The aim is to find the strain along [010] under uniaxial stress at which the effective hole mass of Mo4TeSe4S3 (Cm) equals 0.958 mₑ to within 0.008 mₑ. Calculations were performed with PBE+D3(BJ) in VASP. Calculations are available only at -1.6, -0.8, 0, +0.8 and +1.6 %.

A first run was made at 0 %. It gives 0.992 mₑ. The value is too high. To determine the direction of change, a second run at +1.6 % was made, which gives 0.924 mₑ. A linear estimate based on the last two runs gives about +0.80 %. Of the available settings, +0.8 % is closest. It yields 0.957 mₑ. This meets the target within the tolerance, so the search terminates.